To see at which strain along [110] under uniaxial stress La3Ti2N3O4 (I-4m2) attains a density of 6.384 g/cm³, within 0.005 g/cm³, we run a sequence of calculations with PBE in VASP 6.6.1. We should keep in mind that runs can only be made at the following settings: -2, -1, 0, +1 and +2 %.

The first calculation is done at 0 %. It gives 6.346 g/cm³. The value so far is too low. Since stretching a crystal usually lowers its density, the next setting should lie on the side this indicates, and so we take -2 %, which gives 6.400 g/cm³. Treating the last two runs as lying on a straight line, the target falls at about -1.4 %. At -1 %, the nearest available setting, we find 6.373 g/cm³. Between the neighbouring settings -2 % and -1 % the result passes the target of 6.384 g/cm³, yet neither run falls within the tolerance. The best we have is -1 %, which gives 6.373 g/cm³. If we interpolate linearly, the target corresponds to about -1.4 %.

In order of execution, the runs discussed so far are summarised below.

| strain (%) | density (g/cm³) |
|---|---|
| 0 | 6.346 |
| -2 | 6.400 |
| -1 | 6.373 |